Among 14 films that contain silicon, I looked for one with a surface energy of 1.35 J/m² within 0.07 J/m², calculating the surface energy with PBEsol in GPAW for one candidate at a time. Earlier calculations provide the mean nearest-neighbour distance for each of the candidates. These values are collected in the table below.

| candidate | crystal structure | film | mean nearest-neighbour distance (Å) |
|---|---|---|---|
| SnSiO4(010) | Cmmm | 12.9 Å | 1.8532 |
| W2Si3Ge(010) | Cmmm | 7.9 Å | 2.5514 |
| SiO2(100) | C222_1 | 4.3 Å | 1.6402 |
| Si3GeC2(100) | C2 | 5.0 Å | 1.9492 |
| Ni2SiGe(100) | Pmn2_1 | 5.1 Å | 2.2711 |
| TaSi2C3(11-20) | P3m1 | 5.6 Å | 1.7661 |
| HfSi(10-10) | NiAs type | 12.8 Å | 2.6638 |
| TiNiSi4(11-20) | R-3m | 3.6 Å | 2.3028 |
| NbSi2(0001) | P6_222 | 4.4 Å | 2.5434 |
| Si7C(11-20) | P3m1 | 9.1 Å | 2.1560 |
| TiTaSi4(110) | F222 | 8.3 Å | 2.5116 |
| SrPtSi(001) | P2_13 | 6.5 Å | 2.5420 |
| NbSi2BiO8(100) | I-4m2 | 3.4 Å | 1.7201 |
| Si2Ge3C(100) | Imm2 | 3.6 Å | 2.1077 |

Among films that contain silicon, a larger mean nearest-neighbour distance has in earlier calculations mostly gone together with a higher surface energy, and I relied on this to choose the next candidate. My first calculation was for SnSiO4(010), giving 1.24 J/m². This is too low, so I turned to a crystal with a larger mean nearest-neighbour distance: Si3GeC2(100), whose mean nearest-neighbour distance is 1.9492 Å. It gave 1.38 J/m². The crystal thus meets the criterion, and the search was complete after two runs.